# Pressure needed for a chosen density in KCaZrTaO6 (F-43m)

Target: a density of 5.789 g/cm³ for KCaZrTaO6 (F-43m), within 0.010 g/cm³. Setting: pressure. Method: PBEsol in GPAW 26.7.0. Runs can be done only at 0, 2, 4, 6 and 8 GPa, and at no other settings.

Run one is at 0 GPa and comes out at 5.612 g/cm³. The current value is too low. It is known that pressure raises the density, so 4 GPa is the sensible next setting. It gives 5.732 g/cm³. Using a straight line through the two latest runs, the estimate is about 5.9 GPa. The nearest setting available is 6 GPa. Result: 5.789 g/cm³. That is within tolerance of the target, so the search stops here after three runs.